This section determines the biaxial strain in its plane at which the ionisation energy of ZrSn3S8 (single layer) reaches 6.48 eV, within 0.02 eV, using PBEsol calculations in Quantum ESPRESSO 7.5. Calculations are available only at the settings -2.4, -1.2, 0, +1.2 and +2.4 %.

A first calculation at 0 % yields 6.57 eV. The result lies above the target. Since one run alone does not indicate the direction, a second run follows at +1.2 %, giving 6.65 eV. A linear estimate from the last two results places the target near -1.3 %. The closest setting available, -1.2 %, yields 6.48 eV. This satisfies the tolerance, which concludes the search.